# Finding a crystal with a given band gap among sheets that contain selenium

Using PBEsol+D3(BJ) in GPAW 26.7.0, we look through 14 sheets that contain selenium one by one for a band gap of 2.346 eV, within 0.050 eV.

We already have the mean nearest-neighbour distances of all the candidates from earlier work:

```json
[
  {"candidate": "Al4Ga2Te3Se3", "form": "single layer", "mean nearest-neighbour distance (Å)": 2.51},
  {"candidate": "Ga2SeS", "form": "single layer", "mean nearest-neighbour distance (Å)": 2.40},
  {"candidate": "SbAsTe2Se", "form": "single layer", "mean nearest-neighbour distance (Å)": 2.81},
  {"candidate": "SnPbSe2", "form": "single layer", "mean nearest-neighbour distance (Å)": 2.74},
  {"candidate": "In2SeS", "form": "parallel, S over Se", "mean nearest-neighbour distance (Å)": 2.56},
  {"candidate": "Sn3Se2S4", "form": "single layer", "mean nearest-neighbour distance (Å)": 2.58},
  {"candidate": "GaSe", "form": "turned 180°, Se over Ga", "mean nearest-neighbour distance (Å)": 2.44},
  {"candidate": "AlGa5Te3Se3", "form": "single layer", "mean nearest-neighbour distance (Å)": 2.50},
  {"candidate": "BiSbTeSe2", "form": "parallel, Se over Se", "mean nearest-neighbour distance (Å)": 2.86},
  {"candidate": "Al2SeS", "form": "single layer", "mean nearest-neighbour distance (Å)": 2.37},
  {"candidate": "In2TeSe", "form": "single layer", "mean nearest-neighbour distance (Å)": 2.71},
  {"candidate": "AlGaTeSe", "form": "single layer", "mean nearest-neighbour distance (Å)": 2.50},
  {"candidate": "HgSnSe2", "form": "single layer", "mean nearest-neighbour distance (Å)": 2.66},
  {"candidate": "BiSbTe2Se", "form": "single layer", "mean nearest-neighbour distance (Å)": 2.94}
]
```

For sheets that contain selenium, previous results suggest that the band gap is usually smaller when the mean nearest-neighbour distance is larger. This steers the search.

1. For Sn3Se2S4, the first candidate, the calculated band gap is 1.233 eV.
2. Too low, then, so we look for a smaller mean nearest-neighbour distance and pick Ga2SeS (2.40 Å). The result is 2.349 eV.

The result meets the target of 2.346 eV, so this is the crystal we wanted.